**Lattice parameter a of MoB2 (P6/mmm) as a function of share of Mo replaced by Nb**

MoB2 (P6/mmm): the share of Mo replaced by Nb that gives a lattice parameter a of 3.026 Å within 0.001 Å is sought. Each run uses r2SCAN in VASP. We can compute at 0, 5.56, 12.5 and 25 %, and at no setting in between.

The first calculation, at 25 %, returns 3.040 Å.
Run one sat at the edge of the available settings and came out too high. With one side left to search, 5.56 % is next. Result: 3.026 Å.
That meets the target of 3.026 Å within tolerance. Search closed after two runs.